**Identifying a crystal with a prescribed maximum zone-centre phonon frequency without LO shift among crystals of three elements**

We searched among 16 crystals of three elements for one with a maximum zone-centre phonon frequency without LO shift of 324.48 cm⁻¹, within 20.00 cm⁻¹, calculating the maximum zone-centre phonon frequency without LO shift with PBE+D3(BJ) in VASP 6.6.1 for one candidate at a time. For each candidate, the bulk modulus obtained in earlier calculations is given in the table below.

| candidate | bulk modulus (GPa) |
|---|---|
| AgIO4 (I-42m) | 36 |
| Mg2PCl (R3m) | 35 |
| Al2SeS (P2_1/m) | 22 |
| BiSbI6 (P312) | 11 |
| Si2CO2 (I-4m2) | 74 |
| Ge2CO2 (I-4m2) | 65 |
| LaScTe3 (P3m1) | 25 |
| ZnCdCl4 (P2/m) | 23 |
| PtIrO4 (P-3m1) | 80 |
| NbTeSe (P6_3mc) | 46 |
| MgSnS2 (I4mm) | 56 |
| TiPBr (P3m1) | 36 |
| HfTiCl8 (P2) | 11 |
| GaIn3S4 (Pm) | 31 |
| GaInSe2 (R3m) | 29 |
| MoTeS (R3m) | 60 |

Since earlier results for crystals of three elements show that a higher maximum zone-centre phonon frequency without LO shift is mostly found where the bulk modulus is higher, the search was directed accordingly.

We began with TiPBr, for which the calculation yields 389.85 cm⁻¹. This is above the target, so we turned to a crystal with a lower bulk modulus, namely GaInSe2 (29 GPa), which gives 262.93 cm⁻¹. Going by a linear estimate through the last two results, the target lies at a bulk modulus near 32 GPa. Among the remaining crystals, GaIn3S4 is closest with 31 GPa, and it gives 325.29 cm⁻¹. This crystal is therefore the one sought, and the search ended after three runs.